The task is to find, among 15 crystals of four elements, one with a minimum direct gap of 0.33 eV ± 0.05 eV. Candidates are calculated one by one with LAK in VASP. All calculations start from structures relaxed with r2SCAN+D3(BJ). The mean atomic mass of each candidate is listed below. These values are already known.

```
candidate,structure,mean atomic mass (u)
In8Te3Se3S2,Pm,100.1
Sb4Te4SeS,Cm,110.8
GeSnBi4Te8,Cm,146.3
Zr2HfSnS8,Cm,61.3
PtSnSe2S2,P3m1,89.3
BiSbTe2Se,R3m,133.0
Al4TeSeS2,P3m1,47.3
WMoSeS3,P3m1,75.8
Sc2Sb2Te3Se3,Pm,95.3
WMo2Se3S3,Cm,78.8
W2Mo2SeS7,Pm,71.9
ZrPtSn2Se8,P2/m,96.3
ScSbTe2Se,R3m,100.2
Pt2Sn2SeS7,Cm,77.6
Mo4TeSe4S3,Cm,77.0
```

Earlier results for crystals of four elements show that a higher mean atomic mass mostly goes with a smaller minimum direct gap. This guides the choice among the candidates. The first calculation, for Zr2HfSnS8, gives 1.47 eV. The value is too high. So the next pick is Sb4Te4SeS, whose mean atomic mass is higher, at 110.8 u. It gives 0.59 eV. The linear estimate from the last two results is a mean atomic mass of about 125.4 u. Among the remaining candidates, BiSbTe2Se is nearest, with 133.0 u. The result is 0.48 eV. The result lies above the target. Next is GeSnBi4Te8, with a higher mean atomic mass of 146.3 u. It gives 0.32 eV. Its value meets the target of 0.33 eV. This is the crystal that was looked for.